# Search among crystals of space group Pmmn for a target volume per atom

Using UPET 0.3.1 and PET-OMAD-S, the volume per atom is calculated for candidates from a set of 11 crystals of space group Pmmn, one at a time, until a value within 0.3 Å³ of 12.5 Å³ is found.

Candidates and their known mean atomic mass:

| candidate | mean atomic mass (u) |
|---|---|
| PdRh | 105 |
| ScGaN2 | 36 |
| ScInN2 | 47 |
| CdSnSbCl | 97 |
| Ag2PdSn | 110 |
| YInN2 | 58 |
| MgHgO2 | 64 |
| CuRh | 83 |
| OsB2 | 71 |
| ZrTiN2 | 42 |
| ScAlN2 | 25 |

In earlier results for crystals of space group Pmmn, crystals with a higher mean atomic mass mostly also had a larger volume per atom, and this is used to direct the search.

1. The search begins with Ag2PdSn, which gives 17.1 Å³.
2. Since the value exceeds the target, the search moves to a lower mean atomic mass. CuRh, at 83 u, gives 12.6 Å³.

This is the crystal that was looked for. No further candidates are examined.